The question is which of 11 crystals that contain sulfur reaches a band gap of 1.929 eV within 0.070 eV. Calculations with LDA in GPAW address one candidate at a time. Structures: relaxed with HSE06 prior to these calculations. Candidates and their known mean atomic mass:

| candidate | mean atomic mass (u) |
|---|---|
| Ga2S3 (Cc) | 47 |
| Mg4Te3S (Cm) | 64 |
| ZrS2 (Fd-3m) | 52 |
| Ba2Ca2BiAsS (I4mm) | 96 |
| CdSn5S6 (C2/m) | 75 |
| MgS (zinc blende) | 28 |
| ZnAg2SiS4 (I-4) | 55 |
| CdAg2SnTe3S (Cm) | 108 |
| CuCSN (P6_3mc) | 30 |
| AlGaTeS2 (Cc) | 58 |
| MgCu2GeSe2S2 (C2) | 56 |

Among crystals that contain sulfur, a higher mean atomic mass mostly goes with a smaller band gap, according to earlier results. The search uses this. First candidate: MgS. Its band gap is 3.102 eV. A candidate with a higher mean atomic mass should bring the value down. The next one is AlGaTeS2, whose mean atomic mass is 58 u, and it gives 1.902 eV. This crystal is the one sought. Search complete.